### Selection of crystals of space group P3m1 with a given minimum direct gap

Using r2SCAN in GPAW, the minimum direct gap of 10 crystals of space group P3m1 is calculated one candidate at a time until one lies within 0.1 eV of 1.0 eV. The crystal structures were relaxed beforehand with rVV10.

The mean atomic mass of each candidate is already known and is listed below.

\begin{tabular}{lr}
\hline
candidate & mean atomic mass (u) \\
\hline
Mo2Te3Se & 108.95 \\
Mo2TeS3 & 69.28 \\
ScGe2SbTe5 & 105.55 \\
ScGe2SbSe5 & 78.54 \\
HfSeS & 96.51 \\
WMoTe3S & 115.77 \\
GaGe2BiSe5 & 90.98 \\
ZrSeS & 67.42 \\
ScGe2SbS5 & 52.48 \\
W3MoSe2S6 & 83.15 \\
\hline
\end{tabular}

The choice is guided by earlier results for crystals of space group P3m1, in which a higher mean atomic mass mostly coincides with a smaller minimum direct gap.

A first calculation for GaGe2BiSe5 gives 0.5 eV. The result falls short of the target. The next candidate therefore has a lower mean atomic mass: Mo2TeS3 (69.28 u), which gives 0.8 eV. Joining the last two results by a straight line gives about 54.81 u as the mean atomic mass for the target. ScGe2SbS5, with 52.48 u, is nearest among those left and gives 1.0 eV. This crystal satisfies the tolerance and is the one looked for, and the search concludes after three runs.